**A crystal with a given minimum direct gap among crystals of space group Pm**

Which of 9 crystals of space group Pm has a minimum direct gap of 3.342 eV, within 0.100 eV? The minimum direct gap is calculated one candidate at a time with WC in GPAW. Structures were taken from an earlier relaxation with PBEsol. The table below gives the known mean atomic mass for each candidate.

```
candidate      mean atomic mass (u)
MgZn2CdO4                      41.4
ScAl2GaN4                      28.1
WSnO5                          54.6
Mg3Zn4CdO8                     35.9
Al2Ga2PN3                      33.3
ZrSi2SnO8                      32.8
MgZnSn2O4                      48.9
NaLiLa2Sn4O12                  48.7
ZrTiSi2O8                      26.9
```

Among crystals of space group Pm, earlier results link a higher mean atomic mass to a smaller minimum direct gap in most cases. We use this to choose.

1. A first calculation on MgZn2CdO4 gives 0.754 eV.
2. Too low. Next is ZrTiSi2O8, whose mean atomic mass is lower at 26.9 u. The result is 4.279 eV.
3. The linear estimate for the mean atomic mass is about 30.8 u. ZrSi2SnO8 comes closest among the remaining candidates, at 32.8 u. Result: 3.344 eV.

This crystal is the one that was looked for.